### Screening films with (110) faces by ionisation energy

Among 9 films with (110) faces, I looked for one with an ionisation energy of 6.8 eV to within 0.1 eV, running PBE+rVV10L in VASP on one candidate after the other. The crystal structures were relaxed with PBE beforehand, and these calculations use those geometries. Here is the band gap of each candidate, taken from earlier calculations:

```
candidate     crystal structure                    film  band gap (eV)
Ge2N2O(110)                Imm2                  11.8 Å           1.65
K2IBr(110)               P4/mmm                   5.9 Å           3.29
TiSnS4(110)                Imma                   5.1 Å           0.87
NaLiCl2(110)                  –  8 Å, Li at the surface           4.46
NaAgCl2(110)                  –  8 Å, Ag at the surface           2.20
NaCl(110)             rock salt                  18.1 Å           4.23
BAs(110)            zinc blende                  20.4 Å           0.28
BaSrO2(110)              P4/mmm                   8.2 Å           1.74
GaSb(110)           zinc blende                  13.2 Å           0.36
```

Earlier results for films with (110) faces show that those with a larger band gap mostly have a higher ionisation energy. That guides the choice of the next candidate.

I started with NaAgCl2(110) and got an ionisation energy of 6.6 eV. The result is below the target, so I moved to a crystal with a larger band gap, namely K2IBr(110) at 3.29 eV. It gives 5.3 eV. The result for K2IBr(110) moved away from the target, against the rule of thumb, so the band gap is not all that matters here. The search goes on. Since the value falls short, a candidate with a larger band gap comes next. That is NaLiCl2(110) (4.46 eV), which gives 6.9 eV. That is within the tolerance, so this crystal is the one being looked for.